This section determines the biaxial strain in its plane required for Bi2TeSeS (single layer) to reach a mean nearest-neighbour distance of 2.9224 Å within 0.0010 Å. All runs were performed in UPET at the PET-OMat-S level. Only the settings -1.5, -0.75, 0, +0.75 and +1.5 % can be used for the runs.

Starting at 0 % gave 2.9177 Å.

It is known that stretching a crystal usually moves its atoms apart. Because the current value is too low, +0.75 % was chosen next, and it yielded 2.9226 Å. The required value of 2.9224 Å is reproduced within the tolerance. No further settings were tried.